rVV10 calculations in VASP 6.6.1 are used to find the pressure at which HC2 (P2_1/c) has a volume per atom of 8.29 Å³, to within 0.05 Å³. Runs are limited to 0, 1, 2 and 3 GPa.

First run at 0 GPa: 9.32 Å³.

The last result is too high, and pressure lowers the volume per atom. The next run therefore uses 1 GPa and gives 8.84 Å³.

From a linear estimate, the target lies at about 2.1 GPa. Running the nearest setting, 2 GPa: 8.51 Å³.

The last two points put the target near 2.7 GPa on a straight line. Run at 3 GPa, the nearest available, gives 8.26 Å³.

That lies close enough to the target of 8.29 Å³, and the search stops here after four runs.